Setting the volume per atom of HgSe (rock salt) through the pressure

The pressure is sought at which the volume per atom of HgSe (rock salt) reaches 21.721 Å³, within 0.080 Å³. This is answered by calculations with PBEsol in GPAW 26.7.0. Available settings: 0, 1.5, 3, 4.5 and 6 GPa. No other settings can be run.

A first run at 1.5 GPa gives 22.465 Å³.

The present value is too high. The side to search is set by a known relation: pressure lowers the volume per atom. Accordingly 4.5 GPa is used. It yields 21.699 Å³.

With this, the tolerance is met after two runs. No further runs are made.